Finding the pressure at which HfSi2GeO8 (Pmmm) reaches the wanted mean nearest-neighbour distance

The task was to find, by calculation with MACE-MPA-0+D3(BJ) in MACE 0.3.16, the pressure at which HfSi2GeO8 (Pmmm) has a mean nearest-neighbour distance of 1.7981 Å within 0.0020 Å. I should say that runs are possible at 0, 5, 10 and 20 GPa and at nothing in between.

At 0 GPa, the first calculation gave 1.8422 Å. The value so far is too high. Since pressure usually brings the atoms closer together, the next setting belongs on the side that corrects this, so I tried 10 GPa, which gives 1.8174 Å. Drawing a straight line through the last two results puts the target at roughly 17.8 GPa. The closest setting I could use was 20 GPa, and it gave 1.7971 Å. This result is close enough to 1.7981 Å, so no further runs are needed. The search took three runs in total.